**Tuning the density of W2MoO9 (Cmmm) by biaxial strain in the (001) plane**

Task: find the biaxial strain in the (001) plane at which W2MoO9 (Cmmm) has a density of 5.67 g/cm³ ± 0.01 g/cm³, using r2SCAN in VASP 6.6.1. You can run the calculation at -2.25, -1.5, -0.75 and 0 %, but at no other setting.

The run at 0 % comes first and returns 5.60 g/cm³. So far the result is too low, and stretching a crystal usually lowers its density. The search therefore moves to -0.75 % and obtains 5.68 g/cm³. That meets the target 5.67 g/cm³ within the tolerance. Search complete after two runs.